**Target minimum direct gap in crystals that contain lithium: a candidate search**

For 12 crystals that contain lithium, the aim is to find one with a minimum direct gap of 5.0 eV (tolerance 0.3 eV). The minimum direct gap was obtained one candidate at a time, using TASK in VASP 6.6.1. All structures were relaxed with r2SCAN before these calculations were carried out.

Values of mean atomic mass are known in advance for all candidates and are shown below.

```
candidate     structure  mean atomic mass (u)
LiTaO2         P6_3/mmc                 54.97
LiTaO3              R3c                 47.18
LiInTe2            P3m1                 94.24
LiNbO3             P4mm                 29.57
Li2O       antifluorite                  9.96
LiAlO2             R-3m                 16.48
LiAlTe2            P3m1                 72.28
LiAlS2            I-42d                 24.51
Li4SiGeS6            P1                 26.74
Li2TaNbO6            R3                 38.37
LiAlO2         P4_12_12                 16.48
LiGaTe2            P3m1                 82.97
```

Since earlier results for crystals that contain lithium show that a smaller minimum direct gap is mostly found together with a higher mean atomic mass, the candidates were chosen accordingly.

For LiAlTe2, taken as the first candidate, 2.4 eV is obtained.

This is too low, so a crystal with a lower mean atomic mass is taken next: LiTaO3, with a mean atomic mass of 47.18 u. It gives 5.0 eV.

This crystal meets the tolerance and is the one that was looked for.